### Finding a crystal with the right formation energy among crystals that contain hafnium

Let's find a crystal among 10 crystals that contain hafnium whose formation energy is -0.996 eV/atom, within 0.050 eV/atom. We run UPET 0.3.1 with PET-OMAD-S on one candidate at a time. Here is the volume per atom for each candidate, known from earlier calculations:

```
candidate  structure  volume per atom (Å³)
Hf2SiN4           Pm                 14.26
ZrHfGa          Ima2                 19.43
Hf3Pb3N8        Imm2                 14.17
Hf2TiWSi8       C222                 14.64
Hf2Al3C4    P6_3/mmc                 11.63
MgHfN2      I4_1/amd                 11.01
HfTi3Si4      Pmc2_1                 15.12
Hf2NbCN2        Imm2                 11.34
ZrHf2Nb         Pmm2                 20.85
ZrHfC2          R-3m                 12.49
```

For crystals that contain hafnium, earlier results suggest that a larger volume per atom mostly goes with a higher formation energy. That tells us which candidate to try.

Starting with Hf3Pb3N8, the formation energy is -0.356 eV/atom.

The result exceeds the target. The next choice, MgHfN2, has a smaller volume per atom of 11.01 Å³ and gives -1.613 eV/atom.

Linearly, the last two results point to a volume per atom near 12.56 Å³. The closest candidate still open is ZrHfC2 at 12.49 Å³, which gives -0.970 eV/atom.

This is the crystal we were looking for, so the search ends here.